At which biaxial strain in the (001) plane does the strain normal to the plane of AuPdPb4 (I422) come to -2.25 %, within 0.30 %? Calculations with PET-MAD-S 1.6 in UPET answer this. Runs are available only at the following settings: -2.4, -1.2, +1.2 and +2.4 %.

Starting at -2.4 %, the calculation gives 3.10 %. The current value is too high. Since a crystal that is stretched in a plane usually gets thinner across it, the next run uses +1.2 %. It gives -1.23 %.

By a linear estimate, the target lies at about +2.0 %. Running at the nearest available setting, +2.4 %, gives -2.33 %. This is within tolerance of the target, and the search ends.